# Which biaxial strain in its plane gives NbO2 (single layer) the wanted mean nearest-neighbour distance

PBE calculations in VASP are used to find the biaxial strain in its plane that gives NbO2 (single layer) a mean nearest-neighbour distance of 2.0774 Å. A result within 0.0008 Å counts as a match. Only -0.5, 0, +0.5 and +1 % can be used as settings.

First run: 2.0932 Å at +1 %. A value that is too high calls for a change of setting. It is known that stretching a crystal usually moves its atoms apart. This points to 0 %. With 0 %, the value is 2.0824 Å.

The last two points, joined by a straight line, meet the target at about −0.46 %. The closest setting on offer is −0.5 %. There the value is 2.0772 Å. The result meets the target within the tolerance. No further runs are needed.